**Searching crystals that contain sodium for a chosen volume per atom**

The goal here is to find, among 14 crystals that contain sodium, a crystal with a volume per atom of 36.206 Å³, within 1.000 Å³. Each candidate is calculated separately with PBEsol in Quantum ESPRESSO 7.5. The table below lists the mean atomic mass of each candidate, which is already known.

```
candidate	mean atomic mass (u)
NaLiS2 (P6_3/mmc)	23.5
Na3LiTe2 (Pn-3m)	55.2
Na3YCl6 (Fm-3m)	37.1
KNaI2 (P4/mmm)	79.0
NaNbN2 (R-3m)	36.0
Na3YCl6 (P2_1/c)	37.1
Na2IBr (P4/mmm)	63.2
NaMnPO4 (Pnma)	24.7
NaSb (P6_3/mmc)	72.4
Na2Sb4O11 (R-3c)	41.7
Na3AsS4 (I-42m)	34.0
NaV2O5 (Pmmn)	25.6
Na2WSnO6 (R-3)	44.5
NaNbS3 (Amm2)	42.4
```

The choice of candidate is guided by earlier results for crystals that contain sodium, in which a higher mean atomic mass mostly came with a larger volume per atom.

The first candidate is NaNbS3, with a volume per atom of 22.061 Å³. That is too low. Moving to a higher mean atomic mass, we take NaSb, whose mean atomic mass is 72.4 u. Its result is 35.602 Å³. Since this is close enough to 36.206 Å³, we have found the crystal and stop here after two runs.